**Screening crystals of two elements for their maximum zone-centre phonon frequency without LO shift**

Among 14 crystals of two elements, which one has a maximum zone-centre phonon frequency without LO shift of 285.98 cm⁻¹ to within 10.00 cm⁻¹? We calculate the maximum zone-centre phonon frequency without LO shift with PBEsol+D3(BJ) in SIESTA 5.4.2, taking one candidate at a time. The known values of the mean atomic mass for all candidates are collected in the table below.

| candidate | structure | mean atomic mass (u) |
|---|---|---|
| ZnTe | zinc blende | 96.49 |
| MgTe | zinc blende | 75.95 |
| PbSe | zinc blende | 143.09 |
| InP | zinc blende | 72.90 |
| ZnO | zinc blende | 40.69 |
| GaN | wurtzite | 41.87 |
| KF | rock salt | 29.05 |
| CdSe | zinc blende | 95.69 |
| InAs | wurtzite | 94.87 |
| MgSe | zinc blende | 51.64 |
| MgI2 | R-3m | 92.70 |
| Li2S | antifluorite | 15.31 |
| InSe | P6_3/mmc | 96.90 |
| GaAs | zinc blende | 72.32 |

Earlier results for crystals of two elements show that those with a higher mean atomic mass mostly have a lower maximum zone-centre phonon frequency without LO shift. We use this to guide the choice among the candidates.

For ZnO, the first candidate, the calculation yields 427.70 cm⁻¹.

To bring the value down, the next candidate is MgTe, with a higher mean atomic mass, namely 75.95 u. Its result is 258.67 cm⁻¹.

The linear estimate from the last two results is a mean atomic mass of about 70.25 u. Among the remaining crystals, GaAs, with 72.32 u, is nearest, and its value is 273.47 cm⁻¹.

The result lies below the target, and we therefore turn to a crystal with a lower mean atomic mass: MgSe, whose mean atomic mass is 51.64 u. It gives 288.01 cm⁻¹.

This is close enough to the target of 285.98 cm⁻¹, so this is the crystal we set out to find.